We search for the biaxial strain in the (11-20) plane at which the volume per atom of GaN (wurtzite) reaches 11.16 Å³ within 0.05 Å³, computing each run with MACE-MPA-0+D3(BJ) in MACE. The setup permits runs at -3, -1.5, 0, +1.5 and +3 %. No intermediate or further settings enter the calculation.

The first run, at +3 %, gives 11.94 Å³. So far the value is too high. We know that stretching a crystal usually gives it more volume. The next run therefore uses 0 % and returns 11.41 Å³. Drawing a straight line through the last two results, we expect the target at about -1.4 %. The run at -1.5 %, the nearest setting, yields 11.17 Å³. That meets the tolerance, so no further run is needed.

We collect every run from the steps above in the following table, in the order of execution.

| strain (%) | volume per atom (Å³) |
|---|---|
| 3 | 11.94 |
| 0 | 11.41 |
| -1.5 | 11.17 |